We searched 11 crystals that contain rubidium for a Debye temperature of 95 K (within 5 K). The Debye temperature of each candidate was computed in turn with PET-OMat-S in UPET 0.3.1. The following table collects the mean nearest-neighbour distance for each candidate, as obtained in earlier calculations.

```
candidate          structure  mean nearest-neighbour distance (Å)
Rb2WI6                 Fm-3m                                3.070
Rb3NaH4                 Pmmm                                2.794
Rb2Bi3                  Fmmm                                3.425
Rb2KAsF6               Fm-3m                                2.361
RbRu2O6                Fd-3m                                2.052
RbBiP2Se6               P2_1                                2.405
Rb4MoSe2S2              Cmm2                                2.839
RbCdBr3     cubic perovskite                                3.023
Rb3BrCl2               P-3m1                                3.478
Rb4MoSe3S                R3m                                2.863
CsRbSnI6               F-43m                                3.204
```

We are guided by earlier results for crystals that contain rubidium, in which a larger mean nearest-neighbour distance mostly came with a lower Debye temperature.

1. We begin with Rb4MoSe2S2, whose Debye temperature comes out at 135 K.
2. Since the value is too high, the next candidate should have a larger mean nearest-neighbour distance. We chose RbCdBr3, with 3.023 Å, and found 160 K.
3. Contrary to the rule of thumb, RbCdBr3 takes us further from the target. The mean nearest-neighbour distance evidently does not decide everything, and the search goes on. To bring the result down, we pick a crystal with a larger mean nearest-neighbour distance, namely CsRbSnI6 (3.204 Å), and obtain 89 K.
4. From a linear estimate based on the last two results, the target corresponds to a mean nearest-neighbour distance near 3.189 Å. The closest remaining candidate is Rb2WI6 (3.070 Å), which yields 94 K.

That result lies within the tolerance, which makes this crystal the one sought. The search took four runs in total.